Screening crystals that contain sodium for a target formation energy

Target: a formation energy of -2.1399 eV/atom, within 0.1000 eV/atom. Candidates: 11 crystals that contain sodium. Method: MACE-MPA-0 in MACE 0.3.16, one candidate at a time. Earlier calculations provide the mean nearest-neighbour distance for all candidates, as listed here.

```
candidate      structure  mean nearest-neighbour distance (Å)
Na2HgO2           I4/mmm                                 2.15
Na3P           ReO3 type                                 2.74
NaIn                C2/m                                 3.19
NaLiFe2P2           P4mm                                 2.41
NaScSi2O6           C2/c                                 1.75
Na5Li2AgO4          C2/m                                 2.14
Na2LiTlTe3        P4/mmm                                 3.08
NaLiLa2Hf4O12         P1                                 2.13
KNaTaAsO6          F-43m                                 2.06
NaAuO2              Cmcm                                 2.12
Na2Bi2SeO3          Imm2                                 2.37
```

Among crystals that contain sodium, a larger mean nearest-neighbour distance mostly goes with a higher formation energy. Earlier results show this, and the search uses it.

We start with Na2LiTlTe3. It gives -0.5648 eV/atom. Above the target, so we move to a smaller mean nearest-neighbour distance. NaLiFe2P2 has 2.41 Å and gives -0.5661 eV/atom. Too high. We pick a candidate with a smaller mean nearest-neighbour distance, NaScSi2O6 (1.75 Å). The result is -3.0648 eV/atom. A straight line through the last two results puts the target at a mean nearest-neighbour distance of about 1.99 Å. Among those left, KNaTaAsO6 comes nearest (2.06 Å). It gives -2.1126 eV/atom. This crystal is the match. The search took four runs.